For 10 crystals of space group P-3m1, the maximum zone-centre phonon frequency without LO shift is computed one by one with PET-OMat-S using UPET 0.3.1, until a value of 264.54 cm⁻¹ within 20.00 cm⁻¹ is found. Values of the volume per atom are available for all candidates from earlier calculations. They are set out in the following table.

| candidate | volume per atom (Å³) |
|---|---|
| TiMoN2 | 9.917 |
| Ba3CaMn4O12 | 12.988 |
| TiCrSb2 | 21.284 |
| W5Te8 | 24.356 |
| Ba2CaSi6 | 24.231 |
| NaAgB2C2 | 9.874 |
| CaAl2C2 | 13.138 |
| HgSn2Se3 | 26.764 |
| Co6Ag | 11.912 |
| Al2CuRu3 | 13.335 |

The choice is guided by earlier results for crystals of space group P-3m1, in which the maximum zone-centre phonon frequency without LO shift is mostly lower where the volume per atom is larger.

For NaAgB2C2, the first candidate, a maximum zone-centre phonon frequency without LO shift of 1015.29 cm⁻¹ is calculated. As the value lies above the target, HgSn2Se3 is selected, having a larger volume per atom of 26.764 Å³. It gives 162.27 cm⁻¹. A straight line through the last two results puts the target at a volume per atom of about 24.739 Å³. Of the remaining candidates, W5Te8 comes nearest (24.356 Å³) and gives 203.15 cm⁻¹. A straight line through the last two results puts the target at a volume per atom of about 20.740 Å³. Of the candidates left, TiCrSb2 comes nearest, at 21.284 Å³. It gives 237.89 cm⁻¹. Too low a value calls for a smaller volume per atom, and Al2CuRu3, with 13.335 Å³, is calculated next, yielding 333.85 cm⁻¹. On the basis of the results obtained and the rule by which the search was guided, the wanted crystal is expected to have a volume per atom between 13.335 Å³ and 21.284 Å³. No untried candidate falls within this range, and the search is therefore closed without a match. The closest result, 237.89 cm⁻¹, was obtained for TiCrSb2.